Using LDA in FLEUR, we calculate the minimum direct gap of 12 crystals of space group C2/m one by one until we find a minimum direct gap of 3.54 eV within 0.10 eV. Keep in mind that the geometries come from a PBE+D3(BJ) relaxation carried out beforehand. For each candidate we already have the mean atomic mass, which is shown here.

```
candidate  mean atomic mass (u)
Sb2S3                      67.9
InAgCl4                    60.7
ScAuBr4                    93.6
CaCdCl4                    49.0
YBr3                       82.2
ScAuI4                    124.9
ScAuCl4                    64.0
GaCuCl4                    45.8
As2Te3                    106.5
MgZnCl4                    38.6
Mo2SeS3                    61.2
GaAuCl4                    68.1
```

Among crystals of space group C2/m, a higher mean atomic mass has so far mostly gone with a smaller minimum direct gap. This guides the choice of the next candidate.

The first candidate is MgZnCl4, and its minimum direct gap comes out as 4.21 eV. The value exceeds the target, so CaCdCl4, with a higher mean atomic mass of 49.0 u, comes next and gives 3.49 eV. That makes it the crystal we set out to find.